This search looked for the share of Ga replaced by Al that brought the band gap of GaInN2 (Pm) to 0.20 eV, with a tolerance of 0.03 eV, using PBEsol in GPAW. Before these calculations, the structures had been relaxed with PBE. Runs were possible only at the following settings: 0, 25, 50, 75 and 100 %.

The first run, at 50 %, gave 0.57 eV. Being too high, the first result alone did not indicate which way to move. A second run at 75 % gave 0.69 eV. The step had moved the value the wrong way. A run on the other side, at 25 %, gave 0.41 eV. Continuing in the same direction, the next run was made at 0 %. The result was 0.21 eV. With the result within the tolerance around the target of 0.20 eV, the search was complete after four runs.